Search over pressure for a target maximum atomic spin moment of NaMnPO4 (Pnma)

Using the unnamed code with r2SCAN, I looked for the pressure at which the maximum atomic spin moment of NaMnPO4 (Pnma) came to 4.10 μB, allowing a deviation of 0.01 μB. The set of settings open to calculation was 0, 3, 6, 9 and 12 GPa, and nothing else.

I started at 0 GPa, which gave 4.18 μB. The result from the first run, made at an end setting, was too high. Because no setting existed past that end, the search could only continue in one direction, and 6 GPa gave 4.14 μB.

A straight line through the last two runs reached the target at about 12.0 GPa. The nearest available setting was 12 GPa, which gave 4.10 μB. Since that was close enough to 4.10 μB, no further runs were needed.

For reference, these were all the runs, in the order they were done:

| pressure (GPa) | max. spin moment of an atom (μB) |
|---|---|
| 0 | 4.18 |
| 6 | 4.14 |
| 12 | 4.10 |